### Searching crystals that contain carbon for a crystal with the minimum direct gap I need

The question is which of 8 crystals that contain carbon has a minimum direct gap of 2.435 eV, within 0.200 eV. The minimum direct gap is calculated for one candidate at a time with SOGGA in VASP 6.6.1. The geometries used here come from an earlier relaxation with HSE06+D3. The mean atomic mass, known beforehand for all candidates, is given in the table below.

```
candidate  structure  mean atomic mass (u)
CS2             Cmce                    25
CO2             Pnma                    15
Se2C            Pnma                    57
Se2C          rutile                    57
CF4             C2/c                    18
H12C11S          P-1                     7
CS2             Pnma                    25
Te2C            Pnma                    89
```

For crystals that contain carbon, earlier results show that the minimum direct gap is mostly smaller where the mean atomic mass is higher, so the search follows that trend.

First up is CO2, with a result of 6.654 eV.

The result is too high, so a crystal whose mean atomic mass is higher comes next. That is Se2C (Pnma) (57 u), which gives 2.547 eV.

This is the one we were after, which ends the search after two runs.